## Searching single layers for a target ionisation energy

Our task is to find, among 14 single layers, a crystal with an ionisation energy of 5.48 eV, within 0.08 eV. Each candidate gets its own PBEsol+D3(BJ) calculation in GPAW. We take the crystal structures as relaxed beforehand with PBE+D3(BJ), and compute everything here on top of them.

From earlier calculations we already have the band gap of each candidate, and we put them in a table.

<table>
<tr><th>candidate</th><th>band gap (eV)</th></tr>
<tr><td>CaBiS2F</td><td>0.668</td></tr>
<tr><td>SnSe2</td><td>0.715</td></tr>
<tr><td>GeSnSe4</td><td>0.208</td></tr>
<tr><td>GeAsSe</td><td>1.915</td></tr>
<tr><td>Sb2Te3</td><td>0.785</td></tr>
<tr><td>GaCuBr4</td><td>0.297</td></tr>
<tr><td>Mg2BrCl3</td><td>5.782</td></tr>
<tr><td>InTe</td><td>1.561</td></tr>
<tr><td>SbPO4</td><td>4.284</td></tr>
<tr><td>SbBr3</td><td>2.419</td></tr>
<tr><td>Sb2Te2O</td><td>0.927</td></tr>
<tr><td>Sb4Se3S3</td><td>0.530</td></tr>
<tr><td>Li4I2O</td><td>4.482</td></tr>
<tr><td>BiSb3Te6</td><td>0.758</td></tr>
</table>

Earlier results for single layers show that those with a larger band gap mostly have a higher ionisation energy. We use that to pick which candidate to try.

We start with GaCuBr4, and its ionisation energy comes out at 4.78 eV.

Since we're below the target, we try InTe, with its larger band gap of 1.561 eV. It gives 5.51 eV.

Here we find it: this is the crystal we are after.